Setting the lattice parameter c of Se (R-3) by pressure

We looked for the pressure that brings the lattice parameter c of Se (R-3) to 4.133 Å (tolerance 0.050 Å), calculating with HSE06+D3 in VASP. We can carry out calculations at 0, 2, 4, 6 and 8 GPa, and at no other settings.

At 0 GPa the result is 4.833 Å.

Pressure usually shortens the lattice parameters, as is well established. With the value too high, the search moves to 4 GPa and obtains 4.101 Å.

This is close enough to 4.133 Å, and the search ends after two runs.